Reaching a chosen volume per atom in LiInO (C2/m) by adjusting pressure

For LiInO (C2/m), we search for the pressure that yields a volume per atom of 15.8 Å³, allowing a deviation of 0.1 Å³. Each trial is a calculation with rev-vdW-DF2 in CP2K 2026.2. For this question we are restricted to runs at 0, 2, 4 and 8 GPa.

At 2 GPa, the initial run gives a value of 16.4 Å³. The result up to this point is too high. It is known that pressure lowers the volume per atom, so the setting has to be shifted accordingly, and with 4 GPa the calculation gives 15.8 Å³. That is within the tolerance around the target of 15.8 Å³, which brings the search to an end.